**Searching crystals of space group Pm for a given volume per atom**

Among 14 crystals of space group Pm, which one has a volume per atom of 11.28 Å³ to within 0.70 Å³? I find out by calculating candidates one by one with r2SCAN, in VASP 6.6.1. Known beforehand is the mean atomic mass of each candidate. It is listed here.

```
candidate,mean atomic mass (u)
YAlIn2N4,50.2
PdPt7Si7Ge,108.8
TiV3O8,27.4
NiAgPt2Si4,83.6
AlIn7Sb2As6,95.2
Ta3WSi2Ge2,116.0
Al3GaC3,26.7
In2BSb2As,93.1
MgZn3Cd4Te5Se3,96.6
HfTiTa2Si8,67.7
Zn3CdO4,46.6
HfTi2IrSi4,72.3
ZrSnPb2O6,72.0
CdHgTeSe,129.9
```

Earlier results for crystals of space group Pm show that those with a higher mean atomic mass mostly have a larger volume per atom, and I use this to guide the choice.

A first calculation, for HfTiTa2Si8, gives a volume per atom of 15.01 Å³. That is too high, so I turn to a crystal with a lower mean atomic mass: YAlIn2N4, whose mean atomic mass is 50.2 u. It gives 14.70 Å³. Too high. I therefore pick TiV3O8, whose mean atomic mass is lower at 27.4 u, and obtain 15.68 Å³. The result for TiV3O8 moved away from the target, against the rule of thumb, so mean atomic mass is not all that counts. I continue the search. To bring the value down I take Al3GaC3, whose mean atomic mass of 26.7 u is lower. It yields 11.64 Å³. The search is complete after four runs, since this is the crystal sought.